The question is at which strain along [0001] under uniaxial stress the bulk modulus of BP (wurtzite) reaches 154 GPa, within 1 GPa. This is answered by calculations with PBEsol in Quantum ESPRESSO 7.5. Calculations can be carried out at 0, +1, +2 and +3 % only.

A first calculation was made at 0 %, giving 170 GPa. +2 % was taken next, giving 158 GPa. This follows because the first run, made at an extreme setting, was too high, so only settings on one side were left. The linear estimate based on the last two points is about +2.7 %. Since +3 % is the nearest setting that can be used, it was run next and yields 152 GPa. No setting was found that meets the tolerance. The target of 154 GPa lies between the results for the neighbouring settings +2 % and +3 %, but neither result falls within tolerance. The closest is +3 %, with 152 GPa. A straight line between the two results reaches the target at about +2.7 %.